**Selection of a crystal from tin-doped crystals by its maximum gap near the Fermi level**

Sought: a crystal among 14 tin-doped crystals whose maximum gap near the Fermi level is 2.9 eV, within 0.1 eV. The maximum gap near the Fermi level is obtained with r2SCAN in VASP, for one candidate at a time. Earlier calculations provide the change in volume per atom of every candidate. The values are shown below.

| candidate | crystal structure | defect | change in volume (%) |
|---|---|---|---|
| Si6GeC5 | P31m | Sn-doped, cell of 36 atoms | 2.24 |
| MgSiN2 | Pna2_1 | Sn-doped, cell of 32 atoms | 3.69 |
| Al3Sb2P | Imm2 | Sn-doped, cell of 30 atoms | 2.56 |
| Al2GaAsP2 | Imm2 | Sn-doped, cell of 30 atoms | 1.42 |
| Sc2Si2O7 | Fd-3m | Sn-doped, cell of 44 atoms | 1.21 |
| InAlN2 | R3m | Sn-doped, cell of 28 atoms | 0.53 |
| MgMnO3 | R-3 | Sn-doped, cell of 40 atoms | 2.79 |
| CaAs2O6 | P-31m | Sn-doped, cell of 27 atoms | 3.37 |
| AlGa2InO6 | R3 | Sn-doped, cell of 40 atoms | 2.92 |
| Na3Sb | P6_3/mmc | Sn-doped, cell of 24 atoms | 0.85 |
| ZnIn4CdO8 | F-43m | Sn-doped, cell of 28 atoms | 0.94 |
| Al4SbAs3 | P-43m | Sn-doped, cell of 32 atoms | 0.21 |
| GaAlAs2 | R3m | Sn-doped, cell of 28 atoms | 2.67 |
| Mg3Sb2 | P-3m1 | Sn-doped, cell of 30 atoms | −0.02 |

A trend known from earlier results for tin-doped crystals was used: a larger change in volume per atom mostly goes with a larger maximum gap near the Fermi level.

For the first candidate, Sn-doped Al3Sb2P, a value of 1.1 eV is found. The last value lies below the target. Moving to a larger change in volume per atom, Sn-doped MgSiN2 (3.69 %) is calculated, and 4.1 eV is obtained. The straight line through the two latest results indicates a change in volume per atom of about 3.24 %. Among those left, Sn-doped CaAs2O6, at 3.37 %, is nearest. It yields 4.1 eV. The last value lies above the target. Moving to a smaller change in volume per atom, Sn-doped GaAlAs2 (2.67 %) is calculated, and 1.1 eV is obtained. A straight line through the last two results puts the target at a change in volume per atom of about 3.09 %. Of the remaining candidates, Sn-doped AlGa2InO6 comes closest (2.92 %), and it gives 2.9 eV. The target of 2.9 eV is matched within the tolerance by this crystal, and the search was closed after five runs.